A crystal with a target transverse speed of sound among crystals that contain molybdenum

To find which of 8 crystals that contain molybdenum comes within 0.08 km/s of a transverse speed of sound of 4.96 km/s, I ran PBEsol in the unnamed code for one candidate at a time. Below is the mean nearest-neighbour distance of each candidate, taken from earlier calculations.

```
candidate	structure	mean nearest-neighbour distance (Å)
V3Mo2	R-3m	2.59
NbMo	Cmme	2.71
TaMo2	I4/mmm	2.73
Ti2MoCN2	I4/mmm	2.11
Hf3MoN4	Cmmm	2.21
AlCuMo	Imma	2.52
Nb3MoN4	Pmm2	2.17
VMo3N4	P-6m2	2.12
```

In earlier results for crystals that contain molybdenum, the transverse speed of sound was mostly lower where the mean nearest-neighbour distance was larger. I took this as the guide for the search.

TaMo2 comes first. The calculation gives 3.01 km/s. The value is too low, so a smaller mean nearest-neighbour distance is needed. Hf3MoN4, at 2.21 Å, gives 3.66 km/s. Below the target. Ti2MoCN2 has a smaller mean nearest-neighbour distance, 2.11 Å, and gives 5.34 km/s. The last two results give a linear estimate of about 2.13 Å for the mean nearest-neighbour distance. Among the remaining candidates, VMo3N4 is nearest at 2.12 Å. It gives 4.98 km/s. This crystal is the one being sought, so the search ends after four runs.